## Locating a target effective electron mass within crystals of three elements

Target: effective electron mass of 0.758 mₑ, tolerance 0.030 mₑ. Candidates: 12 crystals of three elements. Method: PBE. Program: VASP. Calculations are made one candidate at a time.

The candidates and their band gap, as obtained in earlier calculations:

\begin{tabular}{lrr}
\hline
candidate & structure & band gap (eV) \\
\hline
Mg3HgS4 & Cm & 1.680 \\
AlGa5As6 & R3 & 0.391 \\
Sc4InN5 & R3m & 1.803 \\
Zn4SeS3 & Cm & 1.649 \\
Cd3HgS4 & Cm & 0.621 \\
NaMgF3 & cubic perovskite & 5.939 \\
Nb3Al3N8 & R-3m & 0.864 \\
Ca2PbCl6 & P-3m1 & 3.988 \\
Mg3Ga2N4 & C2/c & 1.390 \\
MgMnSe2 & P-3m1 & 0.325 \\
Y12SiO20 & I23 & 3.165 \\
La3ScO6 & Cm & 3.079 \\
\hline
\end{tabular}

In earlier results for crystals of three elements, crystals with a larger band gap mostly also had a larger effective electron mass, and this is used to direct the search.

Candidate 1: AlGa5As6. Calculated effective electron mass: 0.031 mₑ. The value is too low. Sc4InN5, with its larger band gap of 1.803 eV, is calculated next and yields 0.339 mₑ. The two most recent results, on a straight line, reach the target at a band gap of approximately 3.724 eV. Calculated next: Ca2PbCl6 (3.988 eV), with 0.877 mₑ. From a linear estimate, the target corresponds to a band gap near 3.505 eV. Y12SiO20, with 3.165 eV, is the nearest remaining choice and gives 2.434 mₑ. The outcome for Y12SiO20 does not follow the rule of thumb, so band gap cannot be the only relevant quantity. The search continues with the remaining candidates. Since the value exceeds the target, the search moves to a smaller band gap. La3ScO6, at 3.079 eV, gives 0.764 mₑ. The search is complete: the crystal sought has been identified after five runs.